Which of 13 crystals of space group I4/m has a volume per atom of 10.8 Å³, within 0.4 Å³? We answer this by calculating the volume per atom with HSE06 in the unnamed plane-wave code, one candidate after the other. For every candidate, the mean atomic mass is known beforehand and given below.

```
candidate  mean atomic mass (u)
Ca2LiRuO6                 28.42
Sr2TiPtO6                 51.42
Hf5Te4                   155.87
TaAg4                    122.49
Pt4Mo                    175.25
Hf5Se4                   134.26
Sr2ZnWO6                  52.05
Nb5Se4                    86.71
Hf5S4                    113.41
Ca2ZnWO6                  42.54
Pt4W                     192.83
Ba4PbO5                   83.65
Sr2CaRuO6                 41.24
```

The search is guided by a trend seen in earlier results for crystals of space group I4/m. Those with a higher mean atomic mass mostly also have a larger volume per atom. The search begins with Hf5Se4, whose volume per atom is 21.2 Å³. The target lies below this result, so the search continues with Ca2LiRuO6, which has a lower mean atomic mass of 28.42 u. It yields 11.0 Å³. That settles it after two runs: this crystal is the one we were looking for.